At which biaxial strain in the (0001) plane does the electronic permittivity of BeTe (wurtzite) equal 6.96, within 0.01? r2SCAN calculations in the unnamed plane-wave code are used to answer this. Before the calculations, the structures were relaxed using PBEsol. Runs are available at -2.25, -1.5, -0.75 and 0 % and at no intermediate or further settings.

A first run at 0 % results in 6.89. With the first run at the edge of the range giving too low a value, the search could only move in one direction. -0.75 % was therefore used next and gave 6.92. The straight line through the two most recent results crosses the target at about -1.75 %. At -1.5 %, the nearest setting available, the result is 6.96. This is sufficiently close to the target of 6.96, so the search ends after three runs.